**Searching crystals of space group I4/mmm for a wanted Debye temperature**

We search 15 crystals of space group I4/mmm for a Debye temperature of 394 K, within 20 K. Each candidate needs its own calculation. These use MACE-MPA-0 in MACE.

The volume per atom of each candidate was calculated earlier. The next table gives these values.

```json
[
  {"candidate": "Li2Ta2CdO7", "volume per atom (Å³)": 12.186},
  {"candidate": "SrGe4", "volume per atom (Å³)": 23.339},
  {"candidate": "La2AsO2", "volume per atom (Å³)": 20.594},
  {"candidate": "Na5Ag3O4", "volume per atom (Å³)": 16.897},
  {"candidate": "WSi2", "volume per atom (Å³)": 13.511},
  {"candidate": "Cr4FeRu3N2", "volume per atom (Å³)": 10.940},
  {"candidate": "Rb2PtH4", "volume per atom (Å³)": 21.043},
  {"candidate": "MnCo4Ni2Pt", "volume per atom (Å³)": 11.881},
  {"candidate": "FeCo2Pd2", "volume per atom (Å³)": 13.210},
  {"candidate": "LiPt8", "volume per atom (Å³)": 15.158},
  {"candidate": "SrO2", "volume per atom (Å³)": 14.756},
  {"candidate": "TaAs2", "volume per atom (Å³)": 16.985},
  {"candidate": "Na2Li4MnCl8", "volume per atom (Å³)": 20.698},
  {"candidate": "ThAl8Fe4", "volume per atom (Å³)": 15.015},
  {"candidate": "CoNiPt2", "volume per atom (Å³)": 13.488}
]
```

We know something about crystals of space group I4/mmm from earlier results. When their volume per atom rises, their Debye temperature mostly falls. So a candidate with a larger volume per atom likely has a lower Debye temperature. We begin with Na2Li4MnCl8, which gives 295 K. This is too low. So we pick a crystal with a smaller volume per atom: TaAs2, with 16.985 Å³. It gives 386 K. The result is close enough to the target. This crystal is the answer.